Searching films that contain fluorine for a chosen ionisation energy

The target is an ionisation energy of 4.268 eV, within 0.200 eV, and the candidates are 11 films that contain fluorine. Calculations with LDA in GPAW are run for one of them at a time. The crystal structures were relaxed beforehand with PBEsol.

Before choosing, we list the band gap of each candidate, which earlier calculations have already provided.

```
candidate        crystal structure                   film  band gap (eV)
LiSbBr2F2(100)              Pmn2_1                  5.9 Å           2.22
Li2TiF6(001)              P4_2/mnm                 17.8 Å           4.63
SnF2(101)                 P4_12_12                  8.6 Å           3.37
KF(001)                  rock salt                 15.9 Å           5.48
MgF2(100)                   rutile                 11.6 Å           6.32
Na4H2ClF(11-20)                  –  7 Å, F at the surface           2.85
KSbF6(001)                   Fm-3m                 13.6 Å           5.19
K2GeF6(10-10)                P-3m1                 19.5 Å           5.81
CaLiAlF6(11-20)               P312                 10.0 Å           6.17
SrF2(010)                     Pnma                  5.7 Å           6.13
BaSrI2F2(010)               P2_1/m                  9.1 Å           4.01
```

Among films that contain fluorine, a larger band gap has mostly gone with a higher ionisation energy in earlier results. We use this to decide which candidate to try. First we calculate K2GeF6(10-10) and obtain 7.676 eV. The result exceeds the target. Next comes Na4H2ClF(11-20), with a smaller band gap of 2.85 eV, and it gives 4.163 eV. The value for Na4H2ClF(11-20), 4.163 eV, meets the target of 4.268 eV, and we needed two runs in total.